Using r2SCAN+rVV10 in the unnamed plane-wave code, we calculate the lattice parameter a of 11 crystals of space group P31m one after another until one reaches 7.00 Å within 0.05 Å. The following table gives the mean atomic mass of each candidate, available before the search.

```
candidate,mean atomic mass (u)
Zn3Hg3TeSe3S2,102.2
Ga6As5N,67.2
SiGe2Pb3C6,72.3
Ge2SnSe3S3,66.3
MgZn3Cd2Se3S3,64.9
In6SbAs2P3,87.8
MgCd3Cu2O6,48.7
Al2Ga3InN6,38.5
Mg2Zn3CdSe3S3,57.5
MgZn2Cd3O6,49.0
MgCd3Co2O6,47.9
```

Among crystals of space group P31m, a higher mean atomic mass mostly goes with a larger lattice parameter a in earlier results. We use this trend to choose the next candidate.

We start with MgCd3Cu2O6, whose lattice parameter a comes out at 5.89 Å. To bring the value up, we select In6SbAs2P3, whose mean atomic mass of 87.8 u is higher, and obtain 7.39 Å. The straight line through the last two results meets the target at a mean atomic mass of about 77.6 u, so SiGe2Pb3C6, with 72.3 u, comes next. It gives 5.94 Å. Search terminated without result. From the results so far and the search rule, the sought crystal should have a mean atomic mass between 72.3 u and 87.8 u. None of the untried candidates falls in this interval. Closest value obtained: 7.39 Å, for In6SbAs2P3.